### Finding the pressure that gives Na2O (antifluorite) a chosen density

This section determines the pressure that brings the density of Na2O (antifluorite) to 2.53 g/cm³ within 0.02 g/cm³. The calculations use PBEsol in Quantum ESPRESSO 7.5. The setting must come from the list 0, 2.5, 5 and 7.5 GPa, as these are the only values at which a run is possible.

The first run, at 0 GPa, gives 2.42 g/cm³. So far the value is too low. Given that pressure raises the density, the search turns to 2.5 GPa, where the calculation yields 2.54 g/cm³.

With this value inside the tolerance, the search stops. It takes two runs in all. Interpolation places the setting for exactly 2.53 g/cm³ at about 2.29 GPa.